The question was which of 11 crystals that contain iodine had a static permittivity of 5.12, within 0.60. The static permittivity was calculated with PBE+D3(BJ) in the unnamed plane-wave code, one candidate at a time. For each candidate, the band gap was available from previous calculations, as the table shows.

```
candidate  structure  band gap (eV)
SbI3             R-3           2.01
BeI2            Ibam           3.78
HfPI            P3m1           1.50
Be2I3Br           Cm           4.08
CaPb3I8        P-3m1           2.64
BeIBr           Ima2           4.46
Zr3HfP4I4       P3m1           1.44
Sc2I3Br3          R3           2.05
ZrHf3P4I4       P3m1           1.46
ZrHfI8            P2           1.75
Be2IBr3           Cm           4.87
```

In choosing among the candidates, use was made of earlier results for crystals that contain iodine: those with a larger band gap had mostly shown a lower static permittivity.

A first calculation, for BeIBr, gave a static permittivity of 4.44. This was too low, so a crystal with a smaller band gap was taken next: Be2I3Br, whose band gap was 4.08 eV. It gave 4.64. This crystal matched the target, and the search was complete after two runs.